### Screening crystals of space group C2/m that contain sulfur for band gap

The aim is a crystal among 16 crystals of space group C2/m that contain sulfur whose band gap is 2.37 eV, within 0.09 eV. The band gap is obtained with PBE in SIESTA for one candidate after another.

Earlier calculations give the formation energy for every candidate, as listed below.

```
candidate  formation energy (eV/atom)
AlGaS3                        −0.8893
CdBiS2Br                      −0.7510
Pb4TeS3                       −0.5614
Na6LiAuS4                     −1.0423
Cr3S4                         −0.7761
Pb2BiPS6                      −0.2682
Hg6SeS5                       −0.4004
Na6LiAgS4                     −1.0315
GaAuS2                        −0.1943
Ba2LaNbS6                     −1.8695
In3Au5S4                      −0.0198
Na6LiCuS4                     −1.0193
InAuS2                        −0.2065
Pb6SeS5                       −0.6806
InCdS2Br                      −0.8088
LaPb2PS6                      −0.7050
```

Earlier data on crystals of space group C2/m that contain sulfur show that the band gap is mostly smaller where the formation energy is higher. This holds for crystals of space group C2/m that contain sulfur and directs the search. First, In3Au5S4 is calculated: 0.00 eV. The result falls short of the target. Na6LiAgS4, whose formation energy is lower at −1.0315 eV/atom, follows and gives 2.37 eV. The search ends with this crystal, which meets the target of 2.37 eV after two runs.